This search targets a lattice parameter c of 4.9925 Å (within 0.0500 Å) for TaNb3O8 (C2/m) by varying the share of Nb replaced by V. All runs use CHGNet 0.3.0 in the chgnet package. Only the settings 0, 33.3, 66.7 and 100 % could be computed, so the answer has to be chosen from among them.

I begin at 0 %, where I find 5.0948 Å. My first result, obtained at one limit of the settings, exceeded the target. With only one direction left to explore, I ran 33.3 % next and obtained 4.8280 Å. I could not find a setting that reaches 4.9925 Å within the tolerance. The neighbouring settings 0 % and 33.3 % bracket the target, yet both miss it. I report 0 % as the closest, at 5.0948 Å, and a straight line between the two results crosses the target at roughly 13 %.